### Searching among crystals that contain lanthanum for a crystal with a chosen maximum zone-centre phonon frequency without LO shift

Calculations at the SevenNet-l3i5 level in SevenNet 0.13.0 are used here to find, one by one, which of 10 crystals that contain lanthanum has a maximum zone-centre phonon frequency without LO shift of 697.98 cm⁻¹, within 10.00 cm⁻¹. Listed here is mean nearest-neighbour distance for the candidates, as found in earlier calculations.

| candidate | structure | mean nearest-neighbour distance (Å) |
|---|---|---|
| La2TiGaS6 | Fm-3m | 2.564 |
| La2Si2O7 | Cmc2_1 | 1.856 |
| LaSc2BiO6 | P4/mmm | 2.205 |
| LaLu2YO6 | Pm | 2.242 |
| La2TaNbO8 | C2 | 1.999 |
| LaLuIn2O6 | I-42m | 2.177 |
| La2YAl3O9 | P-3m1 | 2.041 |
| NaLaPd10 | P6/mmm | 2.772 |
| LaRu3SiGe | P6/mmm | 2.583 |
| LaTiAl2O6 | P-3m1 | 1.934 |

For crystals that contain lanthanum, earlier results indicate that maximum zone-centre phonon frequency without LO shift mostly falls where mean nearest-neighbour distance is larger. The search uses this to pick candidates.

1. A first calculation on La2TiGaS6 yields 423.48 cm⁻¹.
2. Since the result is too low, LaSc2BiO6 is chosen next for its smaller mean nearest-neighbour distance of 2.205 Å, and it gives 694.88 cm⁻¹.

The search is complete after two runs, since this crystal meets the target.